AlFePtRh (Pmmm): search over pressure for a target lattice parameter b

Target for AlFePtRh (Pmmm): a lattice parameter b of 4.0602 Å, within 0.0010 Å. I change the pressure and calculate each setting with optB88-vdW in SIESTA. For this, I am restricted to runs at 0, 1.5, 3 and 4.5 GPa.

Starting at 0 GPa, I get 4.0736 Å. Result is too high. From physics, pressure usually shortens the lattice parameters. Next I ran 1.5 GPa, and it gave 4.0601 Å. This is within tolerance, so the search ends after two runs. I estimate by interpolation that exactly 4.0602 Å lies at about 1.49 GPa.